For LaPt5 (P6/mmm), the share of Pt replaced by Cu is sought at which the lattice parameter c equals 4.340 Å to within 0.002 Å. The lattice parameter c is calculated with PET-OMAD-S using UPET. Only the settings 0, 3.33, 6.67 and 10 % were available for the calculations.

Starting at 3.33 %, the calculation yielded 4.372 Å.

As the value is too high and the direction is not yet known, a second point was calculated at 0 %. The result was 4.387 Å.

According to a linear estimate based on the last two runs, the target lies at about 10.4 %. The nearest possible setting is 10 %, and it gave 4.340 Å.

The target is thus met within the tolerance, and the search concludes.

The table below records each of these runs in the sequence in which it was performed.

```
share replaced (%)  c (Å)
3.33                4.372
0                   4.387
10                  4.340
```